### GaIn5Bi5Sb (Pmm2): determination of the strain along [010] under uniaxial stress required for a specified volume per atom

This memo sets out a search for the strain along [010] under uniaxial stress giving GaIn5Bi5Sb (Pmm2) a volume per atom of 28.56 Å³ within 0.01 Å³, using PBE+D3(BJ) calculations in VASP. Runs are limited to -1, 0, +1 and +2 %, and no intermediate settings are available.

At 0 % the result is 28.49 Å³. Because stretching a crystal usually gives it more volume, a value that is too low points towards +1 %. That setting is run next and yields 28.56 Å³. This meets the target of 28.56 Å³ within tolerance. The search is complete after two runs.